# Which strain along [100] under uniaxial stress gives Sr2ScNbO6 (I4/m) the density we want

Here's the question. At what strain along [100] under uniaxial stress does the density of Sr2ScNbO6 (I4/m) reach 5.207 g/cm³, within 0.006 g/cm³? We answer it with PBEsol calculations in VASP 6.6.1. The choices are -1.5, 0, +1.5 and +3 %. Those are the only settings we can run.

The first run is at 0 %, and it gives 5.250 g/cm³.

Our value is too high. Because stretching a crystal usually lowers its density, the next step is +3 %. It gives 5.168 g/cm³.

Put a straight line through those two points. The target sits at roughly +1.6 %. We run +1.5 %, the nearest setting, and get 5.209 g/cm³.

That is within the tolerance. We stop here.